# Matching a required bulk modulus among crystals of space group Pm

The search covers 15 crystals of space group Pm for a bulk modulus of 50.3 GPa ± 1.0 GPa. Each candidate is calculated separately with GFN1-xTB in tblite 0.8.0.

The candidates and their mean nearest-neighbour distances, from earlier calculations:

\begin{tabular}{lr}
\hline
candidate & mean nearest-neighbour distance (Å) \\
\hline
Si5Ge2Sn & 2.436 \\
WMoSe2S2 & 2.458 \\
Al6SbAsP4 & 2.387 \\
Ga3SbN4 & 2.009 \\
AlGa3SbAs3 & 2.476 \\
Si5Ge3 & 2.440 \\
In2AsP & 2.594 \\
AlGa3As2P2 & 2.418 \\
Ga3InAs2P2 & 2.442 \\
AlGa5As6 & 2.472 \\
Nb2Mo2Se3S3 & 2.520 \\
Al2GaInP4 & 2.411 \\
AlGa2As2P & 2.427 \\
Al6As5P & 2.397 \\
AlGa2As3 & 2.449 \\
\hline
\end{tabular}

For crystals of space group Pm, earlier results link a larger mean nearest-neighbour distance to a lower bulk modulus in most cases. This trend guides which candidate comes next.

1. Candidate one, WMoSe2S2, yields 53.9 GPa.
2. The value is too high. AlGa5As6, whose mean nearest-neighbour distance is larger at 2.472 Å, gives 50.8 GPa.

With this result inside the tolerance, this crystal is the answer. The search ends.